The band gap of crystals that contain tin and the search for a target value

This section describes a search among 10 crystals that contain tin for a band gap of 7.28 eV, allowing 0.07 eV. Candidates are calculated one at a time with r2SCANh in VASP. These calculations start from structures relaxed with PBEsol, not with the method used for the properties themselves.

The known values of the mean atomic mass for all candidates are collected in the table below.

```
candidate               mean atomic mass (u)
TiSnPb2O6 (P4/mmm)                     67.70
ZrSnO3 (P4mm)                          51.59
K2SnF6 (P-3m1)                         34.54
Mg2GeSnN4 (Pc)                         37.00
Ba4Zr2SnPbO12 (I4/mmm)                 62.48
SnO2 (Pbcn)                            50.24
HfCd2SnO6 (P4/m)                       61.80
GeSnO4 (Cmmm)                          42.56
Ba2ZrSnO6 (P4/mmm)                     58.06
Ti4Pt4Sn3Pb (P-43m)                   127.93
```

For crystals that contain tin, earlier results indicate that the band gap is mostly smaller where the mean atomic mass is higher. The choice of candidates follows this trend.

Starting with GeSnO4, we obtain a band gap of 2.58 eV. The result lies below the target, and we therefore turn to a crystal with a lower mean atomic mass: K2SnF6, whose mean atomic mass is 34.54 u. It gives 7.32 eV. This value lies within the tolerance of the target, so this crystal is the one we were looking for.